**Finding the share of Se replaced by S that gives AgBiSe2 (R-3m) a target volume per atom**

The volume per atom of AgBiSe2 (R-3m) should come to 24.85 Å³, within 0.10 Å³. Runs with PET-OMat-S in UPET 0.3.1 search for the share of Se replaced by S that gives it. Calculations can be done at 0, 12.5, 75 and 100 % and at no other settings.

At 0 %, the first run gives 25.25 Å³. Because the first run already sits at the end of the available range and its result is too high, the search continues on the one remaining side with 12.5 %, which yields 24.92 Å³. This is within tolerance of the target, so the search ends.